I ask at which biaxial strain in its plane the minimum direct gap of MgSnP2S6 (single layer) reaches 3.679 eV, within 0.007 eV, and answer it with GLLB-SC calculations in GPAW 26.7.0. The structures used here had been relaxed beforehand with r2SCAN, not with the method of the calculations themselves. Only the settings -1.6, -0.8, 0, +0.8 and +1.6 % are open to calculation.

The run at 0 % comes first and gives 3.618 eV. This lies too low, but from one point I cannot tell which way the setting should move. A second run at +0.8 % gives 3.651 eV. From the last two runs, a straight line points to about +1.48 %. At +1.6 %, the nearest available setting, the result is 3.680 eV. This meets the target of 3.679 eV within the tolerance, so no further run is needed.

All runs mentioned above appear in the following table in the order of their making.

```
strain (%)  minimum direct gap (eV)
0                             3.618
0.8                           3.651
1.6                           3.680
```